Ge7Sn3 (R3m): dependence of the mean nearest-neighbour distance on biaxial strain in the (0001) plane

Target: a mean nearest-neighbour distance of 2.553 Å (tolerance 0.001 Å) for Ge7Sn3 (R3m), adjusted through the biaxial strain in the (0001) plane. Method: PBEsol, SIESTA 5.4.2. The computed settings are restricted to 0, +0.75, +1.5 and +2.25 %.

Starting at +1.5 %, the calculation gives 2.565 Å. It is known that stretching a crystal usually moves its atoms apart. As the value so far is too high, the next run used +0.75 % and yielded 2.559 Å. From a straight line through the previous two runs, the target is expected at about 0.00 %. The next run was therefore made at 0 % and gives 2.553 Å. The result at 0 %, 2.553 Å, lies within the tolerance, so the search ends after three runs.